Sought here is the pressure at which BN (zinc blende) attains an isotopically pure lattice thermal conductivity at 300 K of 1940.4 W/(m K), within 20.0 W/(m K), as calculated with PET-MAD-S 1.6 in UPET 0.3.1. Runs are restricted to 0, 4, 8, 12 and 16 GPa, and no intermediate settings can be computed.

With the first setting, 0 GPa, the value is 1674.6 W/(m K). Because the opening run already used the outermost setting and came out too low, the search could move in one direction only. The next run used 8 GPa, with the result 1849.9 W/(m K). According to a straight line through the last two runs, about 12.1 GPa should meet the target. The run at 12 GPa, the closest setting, gives 1929.0 W/(m K). This lies within the tolerance, and the search ends here.

The table below gives every run in the order of execution.

| pressure (GPa) | lattice thermal conductivity at 300 K, single isotopes (W/(m K)) |
|---|---|
| 0 | 1674.6 |
| 8 | 1849.9 |
| 12 | 1929.0 |